### Searching crystals that contain thallium for a target longitudinal speed of sound

Among 11 crystals that contain thallium, we look for a longitudinal speed of sound of 2.90 km/s, give or take 0.06 km/s. The candidates are calculated one after another using MACE-MPA-0 in MACE. Earlier work has given us the mean nearest-neighbour distance for all candidates, shown in the following table.

| candidate | structure | mean nearest-neighbour distance (Å) |
|---|---|---|
| TlCuTe2 | P-4m2 | 2.69 |
| TlAgTe | P4/nmm | 3.11 |
| GaTlSeO | Pmm2 | 2.25 |
| Mn2GaTlNi4 | R-3m | 2.48 |
| InTlB2O6 | R-3 | 1.56 |
| Hf2InTlO6 | Amm2 | 2.05 |
| GaTlP2 | R3m | 2.44 |
| K2TlBi3S6 | C2/m | 2.96 |
| TlCuSe2 | P-4m2 | 2.52 |
| TlCuS2 | P-4m2 | 2.40 |
| LaTlTe2 | R-3m | 3.32 |

Among crystals that contain thallium, a larger mean nearest-neighbour distance has mostly gone with a lower longitudinal speed of sound in earlier results, which helps us decide what to try.

The first candidate is LaTlTe2, with a longitudinal speed of sound of 2.79 km/s. We need to go up, so we try a smaller mean nearest-neighbour distance: TlAgTe at 3.11 Å, which gives 1.95 km/s. With TlAgTe, the result went the wrong way, so the mean nearest-neighbour distance clearly is not the whole story. We keep searching. Since the result is below the target, we pick a crystal with a smaller mean nearest-neighbour distance, namely TlCuSe2 (2.52 Å). It gives 2.93 km/s. That meets the target of 2.90 km/s, and this crystal is the one we were after.